Controlling the minimum direct gap of MgF2 (rutile) through the strain along [110] under uniaxial stress

Which strain along [110] under uniaxial stress brings the minimum direct gap of MgF2 (rutile) to 6.844 eV, within 0.004 eV, was established by successive PBE calculations with FLEUR. Only the settings -0.8, 0, +0.8 and +1.6 % can be examined, as the runs are restricted to these values.

The search begins at 0 %, where the value is 6.874 eV. This is too high, and a single run does not show in which direction to move, so a second calculation is made at +1.6 %. It gives 6.815 eV. From the last two runs, a linear estimate puts the target at roughly +0.81 %. The closest setting that can be used is +0.8 %, where the value is 6.844 eV. This lies within the tolerance, and the search ended there.

The runs described above are listed in the following table in the order in which they were carried out.

| strain (%) | minimum direct gap (eV) |
|---|---|
| 0 | 6.874 |
| 1.6 | 6.815 |
| 0.8 | 6.844 |